For Cs3AgO (P6_3/mmc), I searched for the biaxial strain in the (10-10) plane that sets its density to 4.72 g/cm³, within 0.01 g/cm³, using PBEsol in GPAW 26.7.0. The settings available to me were limited to -3, -2, -1 and 0 %.

At 0 %, the result is 4.50 g/cm³.

So far the value was too low. It is well established that stretching a crystal usually lowers its density, so the next setting to try was -2 %, and it gave 4.64 g/cm³.

By a straight line through the last two points, the target should lie around -3.1 %. At -3 %, the nearest setting, the result is 4.72 g/cm³.

At -3 %, the result of 4.72 g/cm³ is close enough to 4.72 g/cm³. It took three runs.